## A search over crystals that contain bromine for a given longitudinal speed of sound

Using PBEsol in GPAW, the longitudinal speed of sound of 15 crystals that contain bromine is calculated one at a time until one comes to 2.274 km/s, within 0.060 km/s. The table below gives the known mean atomic mass of each candidate.

```
candidate                   mean atomic mass (u)
SrBr2 (fluorite)                           82.48
Cs2AgAsBr6 (Fm-3m)                         92.80
K2AgBr3 (P-3m1)                            70.96
CsCdBr3 (cubic perovskite)                 97.01
CsZnBr3 (P6_3/mmc)                         87.60
Na2BrCl (P4/mmm)                           40.33
CsBr (rock salt)                          106.41
Cu4Br3Cl (P-43m)                           66.17
NaSn2AsBr2 (P-6m2)                         82.52
Cu4BrCl3 (P-43m)                           55.05
RbSn2AsBr2 (P-6m2)                         92.94
Cs2AgBiBr6 (Fm-3m)                        106.21
AgBr (rock salt)                           93.89
Cs2IBr (P4/mmm)                           118.16
KSnPBr2 (P-6m2)                            69.72
```

For crystals that contain bromine, earlier results suggest that the mean atomic mass and the longitudinal speed of sound mostly move in opposite directions: a higher mean atomic mass tends to mean a lower longitudinal speed of sound. I chose the candidates with this in mind.

1. I started with CsCdBr3, which gave 3.130 km/s.
2. Too high, so the search moved to a higher mean atomic mass. The next candidate, Cs2IBr with 118.16 u, gave 2.155 km/s.
3. The linear estimate from the last two results is a mean atomic mass of about 115.58 u. The remaining candidate nearest to that is CsBr, at 106.41 u, and it gave 2.310 km/s.

Since that is close enough to 2.274 km/s, this crystal is the one the search was meant to find, and the search ends after three runs.